## Selecting from point defects in crystals that contain tungsten by defect formation energy

Among 11 point defects in crystals that contain tungsten, we look for one whose defect formation energy equals 5.74 eV to within 0.20 eV. The defect formation energy is calculated with r2SCAN in VASP, one candidate after another.

Earlier calculations provide the maximum shift of a host atom for each of the candidates, and we collect these values in the table that follows.

```
candidate   crystal structure                                                     defect  max. shift of a host atom (Å)
W3MoSi6Ge2                 Pm  Si vacancy (next to 1 Mo, 5 Si and 4 W), cell of 23 atoms                            0.1
TiWN2                    Pmm2                         Ti-on-W antisite, cell of 32 atoms                            0.0
TiW2CN2                 P-6m2                          N-on-C antisite, cell of 24 atoms                            0.0
Ba2ZnWO6                Fm-3m                                O vacancy, cell of 29 atoms                            0.7
Nb2W3                  I4/mmm         W vacancy (next to 4 Nb and 4 W), cell of 24 atoms                            0.1
WO3                 ReO3 type                          Ar interstitial, cell of 33 atoms                            0.1
AlWMo2                Heusler                               Al vacancy, cell of 31 atoms                            0.2
TaWMoN3                    R3                               Mo vacancy, cell of 23 atoms                            0.1
NbAlWC                  P-6m2                                W vacancy, cell of 31 atoms                            0.1
Ir3W                 P6_3/mmc                                W vacancy, cell of 23 atoms                            0.0
SrWO4                  I4_1/a                           O interstitial, cell of 25 atoms                            0.6
```

Among point defects in crystals that contain tungsten, a larger maximum shift of a host atom has mostly gone together with a higher defect formation energy in earlier results. We use this trend to decide which candidate to try next.

We start with the Si vacancy in W3MoSi6Ge2, whose defect formation energy comes out as 2.82 eV. As the last result is too low, we pick the O interstitial in SrWO4, whose maximum shift of a host atom of 0.6 Å is larger, and find 1.37 eV. The result for the O interstitial in SrWO4 moved away from the target, against the rule of thumb, so the maximum shift of a host atom is evidently not all that counts. We nevertheless continue the search. Since the value is too low, the search turns to a larger maximum shift of a host atom, choosing the O vacancy in Ba2ZnWO6 (0.7 Å). It gives 5.85 eV. The result lies close enough to the target of 5.74 eV, and this crystal is therefore the one sought.